For LaAlO3 (R-3c), the biaxial strain in the (10-10) plane is adjusted until the volume per atom comes to 11.178 Å³, within 0.020 Å³. The volume per atom is calculated with r2SCAN in VASP. Runs are available only at -1, 0, +1 and +2 %.

Starting at 0 %, the calculation gives 10.879 Å³. So far the result is too low. Because stretching a crystal usually gives it more volume, the search moved to +2 %. That run gave 11.176 Å³. The search finished after two runs. The last result is within the tolerance.